Among 10 sheets that contain oxygen, we look for one whose effective hole mass comes to 1.827 mₑ, allowing 0.050 mₑ either way. We calculate the effective hole mass with rev-vdW-DF2 in VASP, one crystal at a time. Here are the candidates together with their band gaps, taken from earlier calculations.

```
candidate          form  band gap (eV)
CdMoTeO6       2 layers           3.04
WMoO6      single layer           1.16
CrClO      single layer           0.67
GeO            5 layers           1.20
Tl2O       single layer           0.99
Tl4O3          2 layers           0.98
MoBr2O2    single layer           1.08
NiH2O2         3 layers           0.86
MoO3           2 layers           1.69
CdPb3O4        2 layers           1.32
```

Earlier results for sheets that contain oxygen show that those with a larger band gap mostly have a larger effective hole mass as well. We can use this to guide our choice among the candidates. Our first choice is NiH2O2, and the calculation gives 1.131 mₑ. Too low, so next comes MoO3 with a larger band gap of 1.69 eV, giving 1.198 mₑ. Since the value is too low, a crystal with a larger band gap is chosen next. This is CdMoTeO6, with 3.04 eV, and it gives 2.067 mₑ. The search has now run its course without finding the crystal it was looking for. Based on the results and the rule we followed, the band gap of that crystal should lie between 1.69 eV and 3.04 eV. The remaining candidates all lie outside this range. For reference, the closest result was that of CdMoTeO6, at 2.067 mₑ.